Tuning of AlB2SbP2 (P3m1) toward a target density by means of the pressure

The pressure at which the density of AlB2SbP2 (P3m1) reaches 3.859 g/cm³, within 0.020 g/cm³, is determined from calculations with PBE in VASP. Runs can be carried out at 0, 2.5, 5 and 10 GPa and at no other settings.

The initial run is performed at 0 GPa and gives 3.777 g/cm³. It is known that pressure raises the density. With the value so far too low, 5 GPa was therefore calculated next, giving 3.952 g/cm³. Assuming a linear dependence between the last two points, the target would be reached at about 2.3 GPa. At 2.5 GPa, the nearest setting available, 3.867 g/cm³ is obtained. This result meets the target within the tolerance. The search was accordingly concluded, three runs having been made in all.